This section seeks the biaxial strain in the (11-20) plane for which Ta2Nb3MoC6 (P3m1) attains a volume per atom of 10.540 Å³, allowing a deviation of 0.020 Å³. The volume per atom is calculated with PBEsol using the unnamed plane-wave code. Runs were possible at -3, -2, -1 and 0 % only, and the discussion below is confined to these settings.

At 0 %, the initial calculation yields a value of 10.843 Å³. At -2 %, the calculation gives 10.546 Å³. This setting was selected because the preceding value was too high and because stretching a crystal usually gives it more volume. This lies within the tolerance, and the search therefore ends after two runs.